Which of the crystals that contain sulfur has the wanted density

The target is a density of 6.6 g/cm³, within 0.1 g/cm³. There are 13 crystals that contain sulfur to choose from. Each is calculated in turn with PBEsol in VASP. All candidates have a known mean atomic mass. The table gives these values.

```
candidate,mean atomic mass (u)
Cu4HgSe2S3 (Cm),71
SnBiSbS4 (I-4m2),83
Ca2SeS (R-3m),48
Sn2Se3S (C2),84
TaNbW2S2O6 (Cm),67
Cu2S (R-3m),53
Na4AuBiS4 (C2/m),63
NiCu2PbS4 (I-4),65
CdHgTeS (R3m),118
Rb2SeS2N2O3 (Pm),39
ScInB2S6 (R-3),37
Mg2GaAuS4 (I-42m),55
Cd5SnSe4S2 (P3m1),88
```

We choose candidates using a trend in earlier results for crystals that contain sulfur. In these, the density is mostly higher when the mean atomic mass is higher. For Ca2SeS, the first candidate, the calculated density is 3.3 g/cm³. The value falls short of the target. Cd5SnSe4S2, whose mean atomic mass is higher at 88 u, is calculated next. It gives 5.2 g/cm³. By a linear estimate, the target needs a mean atomic mass of about 117 u. Among the remaining crystals, CdHgTeS is closest at 118 u. Its result is 6.6 g/cm³. This matches the target of 6.6 g/cm³. The search stops with this crystal.